The task is to find the biaxial strain in the (001) plane at which W2Mo2SeS7 (Pm) has a volume per atom of 17.32 Å³, allowing a deviation of 0.05 Å³. To do so, we perform calculations with PBE+D3(BJ) in VASP 6.6.1. In the present case, a calculation can be run at -2.4, -1.6, -0.8 and 0 % only.

We begin at 0 % and obtain 17.66 Å³.

The value so far is too high. We know that stretching a crystal usually gives it more volume, so the next setting to try is -0.8 %. It gives 17.43 Å³.

The direction was correct, but the target has not yet been reached. Continuing to -1.6 %, we obtain 17.20 Å³.

The search ends without a setting that meets the tolerance. The target of 17.32 Å³ lies between the results for -1.6 % and -0.8 %, which are neighbouring settings, but neither result is close enough. The closer of the two is -0.8 %, with 17.43 Å³. A straight line between the two results reaches the target at about -1.18 %.